Suppose we need Sc2GaInO6 (R3) with a static permittivity of 18.4, within 0.1. Which strain along [1-100] under uniaxial stress achieves this? Calculations with PBEsol in the unnamed plane-wave code will tell. Calculations are available only at the following settings: -1.5, 0, +1.5 and +3 %.

The first run, at +1.5 %, gives 17.9. Because the result is too low and one run gives no direction, we add a run at +3 %, which yields 18.4. Here the result meets the target within the tolerance, and the search is complete after two runs.